This search concerns ZnGeN2 (Pna2_1): which biaxial strain in the (001) plane gives an effective hole mass of 0.459 mₑ, within 0.002 mₑ? Each run is a PBE calculation in VASP. The settings available for the runs are -2, -1, 0, +1 and +2 %, and no others.

The first run, at 0 %, gives 0.455 mₑ. That is too low. One run does not show which way to go, so a second run follows at +1 %. It gives 0.419 mₑ. The value moved away from the target, so we turn around and try −1 %. The result is 0.465 mₑ. The target of 0.459 mₑ lies between the results for −1 % and 0 %, which are neighbouring settings, but neither result is within the tolerance. The closest is 0 %, with 0.455 mₑ. A straight line between the two results reaches the target at about −0.4 %.